Using PBE+D3(BJ) in VASP 6.6.1, I look for the strain along [100] under uniaxial stress at which the volume per atom of ReW2MoSe8 (Pm) equals 20.31 Å³, within 0.02 Å³. For this exercise, runs are possible at -2.4, -1.2, 0, +1.2 and +2.4 % only.

I start at 0 % and get 20.26 Å³. With the value too low, I look at what we know: stretching a crystal usually gives it more volume. This points me to +2.4 %, and that run gives 20.48 Å³. 0 % and +2.4 % enclose the target, so +1.2 % comes next. It gives 20.37 Å³. No setting reaches the target within the tolerance. The neighbouring settings 0 % and +1.2 % give results on either side of 20.31 Å³, but neither is close enough. The closest is 0 %, with 20.26 Å³. A straight line between the two results reaches 20.31 Å³ at about +0.5 %.